# Finding the strain along [001] under uniaxial stress at which BaSnO3 (cubic perovskite) reached the volume per atom we wanted

What we set out to find was the strain along [001] under uniaxial stress that brought the volume per atom of BaSnO3 (cubic perovskite) to 14.66 Å³ within 0.01 Å³, using PBE calculations in VASP. Only the settings -1.5, -1, -0.5 and 0 % are admissible for the calculations.

We opened with a run at 0 %. It returned 14.70 Å³. Since stretching a crystal usually gives it more volume, and our value was too high, we went to -1 % next. It came out at 14.62 Å³. Going by a straight line through the two latest results, the target sat at roughly -0.50 %. The closest setting on offer was -0.5 %, which came out at 14.66 Å³. That fell inside the tolerance, and we were done after three runs.

Here are all the runs we just went through, in the order we did them.

\begin{tabular}{lr}
\hline
strain (\%) & volume per atom (Å³) \\
\hline
0 & 14.70 \\
-1 & 14.62 \\
-0.5 & 14.66 \\
\hline
\end{tabular}